# Search among crystals of space group P31m for a given band gap

One candidate at a time, the band gap of 13 crystals of space group P31m is calculated with LAK in VASP 6.6.1 until one lies within 0.10 eV of 2.33 eV. Relaxation of the crystal structures had been done beforehand with PBEsol. For every candidate, the known mean atomic mass is given in the following table.

| candidate | mean atomic mass (u) |
|---|---|
| Si3Ge2PbC6 | 42.4 |
| Sc2Al3InN6 | 30.8 |
| GaIn5N6 | 60.7 |
| Ge18SnC5 | 61.9 |
| Cu6I3Br2F | 78.4 |
| ScAl3In2N6 | 36.6 |
| Sr3Al6In2CdSb3 | 75.5 |
| Fe2Co3Ni3Pd | 63.4 |
| Mg5ZnO6 | 23.6 |
| Cd6Te3Se2S | 103.9 |
| Al6SbAs3P2 | 47.5 |
| Pt6Si2Ge | 144.4 |
| Cd6Te3SeS2 | 100.0 |

Among crystals of space group P31m, a higher mean atomic mass has mostly gone with a smaller band gap in earlier results. The choice of candidates follows this trend.

1. A first calculation, for Mg5ZnO6, yields a band gap of 3.82 eV.
2. With the result too high, GaIn5N6 is chosen for its higher mean atomic mass of 60.7 u. It yields 0.65 eV.
3. From a linear estimate through the last two results, the target lies near a mean atomic mass of 41.0 u. The closest remaining candidate is Si3Ge2PbC6, at 42.4 u, which gives 2.34 eV.

With this result, the crystal sought has been found.